Among 10 lead-doped crystals, we seek one with a substitution energy of 4.86 eV, allowing a deviation of 0.20 eV. Each candidate is calculated separately with PBEsol, using VASP. Earlier calculations give the distance to the site's neighbours of each candidate, and these values are listed in the following table.

```
candidate,crystal structure,defect,mean distance to neighbours (Å)
InAg3,Cu3Au type,"Pb-doped, cell of 32 atoms",2.9854
Sb,R-3m,"Pb-doped, cell of 32 atoms",3.1409
PrInPt4,F-43m,"Pb-doped, cell of 24 atoms",3.1943
LiNb3O8,Cmcm,"Pb-doped, cell of 48 atoms",2.3057
ZrTe,NiAs type,"Pb-doped, cell of 36 atoms",3.0672
Sc3InN4,I4/mmm,"Pb-doped, cell of 32 atoms",2.3494
Pt2WMo,Pmm2,"Pb-doped, cell of 32 atoms",2.8501
Li3AlGa2O6,C2/m,"Pb-doped, cell of 48 atoms",2.3871
ZrGaCo2,Heusler,"Pb-doped, cell of 32 atoms",2.6802
AlB2,P6/mmm,"Pb-doped, cell of 54 atoms",2.5593
```

For lead-doped crystals, earlier results show that the distance to the site's neighbours and the substitution energy mostly move in opposite directions, with a larger distance to the site's neighbours usually meaning a lower substitution energy. This pattern guided which candidates were tried.

For Pb-doped Li3AlGa2O6, the first crystal tried, the result is 7.51 eV.

To bring the value down, the search turns to Pb-doped Pt2WMo, which has a larger distance to the site's neighbours of 2.8501 Å. Its result is 2.39 eV.

The last two results, joined by a straight line, point to a distance to the site's neighbours of about 2.6267 Å. Since Pb-doped ZrGaCo2 comes nearest among those left, with 2.6802 Å, it is calculated next and gives 1.68 eV.

Contrary to the rule of thumb, Pb-doped ZrGaCo2 took the value further from the target. The distance to the site's neighbours evidently does not decide the outcome by itself, and the search goes on. Being below the target, this calls for a smaller distance to the site's neighbours. The next candidate is therefore Pb-doped AlB2, whose distance to the site's neighbours of 2.5593 Å leads to 4.99 eV.

This crystal is therefore the one the search was looking for, found after four runs.